## Biaxial strain in the (0001) plane as a means of fixing the volume per atom of BaZrB2O6 (R-3)

The question is at which biaxial strain in the (0001) plane the volume per atom of BaZrB2O6 (R-3) comes to 12.98 Å³ to within 0.01 Å³. It is answered by calculations with PBEsol in GPAW. The available settings are limited to -2, -1, 0, +1 and +2 %, and each run uses one of these.

The first run is made at +2 % and gives 13.12 Å³. At this stage the result is too high, and stretching a crystal usually gives it more volume. Setting 0 % is therefore run next. It gives 12.98 Å³. At 0 %, with 12.98 Å³, the target is met. The search took two runs.